Matching a wanted Debye temperature with one of the crystals that contain yttrium

Which of 14 crystals that contain yttrium has a Debye temperature of 328.7 K, within 10.0 K? We calculate the Debye temperature for one candidate at a time, with LDA in GPAW. The table below lists the volume per atom of every candidate, taken from earlier calculations.

```json
[
  {"candidate": "Y3AgIr2", "structure": "P-3m1", "volume per atom (Å³)": 19.7},
  {"candidate": "Y2Ni2SiTe", "structure": "R3m", "volume per atom (Å³)": 18.7},
  {"candidate": "YAlIn2N4", "structure": "P2/m", "volume per atom (Å³)": 11.7},
  {"candidate": "YPd3", "structure": "Cu3Au type", "volume per atom (Å³)": 16.2},
  {"candidate": "Y4AsPS3", "structure": "P-6m2", "volume per atom (Å³)": 23.4},
  {"candidate": "YNi2", "structure": "cubic Laves", "volume per atom (Å³)": 14.2},
  {"candidate": "YScTa2O8", "structure": "P2", "volume per atom (Å³)": 11.5},
  {"candidate": "YCdPb", "structure": "half-Heusler", "volume per atom (Å³)": 26.6},
  {"candidate": "LuYV2O8", "structure": "I-4m2", "volume per atom (Å³)": 12.4},
  {"candidate": "YZnPb", "structure": "half-Heusler", "volume per atom (Å³)": 23.4},
  {"candidate": "Y3C2Br", "structure": "P-3m1", "volume per atom (Å³)": 18.3},
  {"candidate": "Y3ScPt4Sb4", "structure": "P-43m", "volume per atom (Å³)": 22.0},
  {"candidate": "LiYTe2", "structure": "R-3m", "volume per atom (Å³)": 26.5},
  {"candidate": "Na2LiY3S6", "structure": "C2/m", "volume per atom (Å³)": 20.5}
]
```

Earlier results show a rule for crystals that contain yttrium: if the volume per atom is larger, the Debye temperature is mostly lower. The choice follows this rule.

The calculation for Na2LiY3S6, the first candidate, gives 381.9 K. Too high. We pick a crystal with a larger volume per atom, Y4AsPS3 (23.4 Å³), and get 324.6 K. That matches 328.7 K closely enough, and we have found our crystal.